Tuning the minimum direct gap of Na2SO4 (Fddd) by biaxial strain in the (001) plane

Using VASP 6.6.1 and AM05, a series of runs was performed on Na2SO4 (Fddd) to locate the biaxial strain in the (001) plane at which its minimum direct gap equals 5.59 eV within 0.02 eV. Structural relaxation was carried out beforehand with r2SCAN, and the resulting structures were used without further change. Only the following settings can be computed: -1.5, 0, +1.5 and +3 %.

At +1.5 %, the initial calculation yields 5.34 eV. Being below the target, the first value does not by itself indicate how to proceed, so +3 % is tried next and gives 5.23 eV. From a linear estimate based on the last two runs, about −1.9 % is expected to give the target. The calculation is therefore run at −1.5 % and returns 5.59 eV. The result is within the tolerance, so no further runs are needed. The search required three runs in total.

For reference, the runs are summarised below in the order of their execution.

```
strain (%)  minimum direct gap (eV)
1.5                            5.34
3                              5.23
−1.5                           5.59
```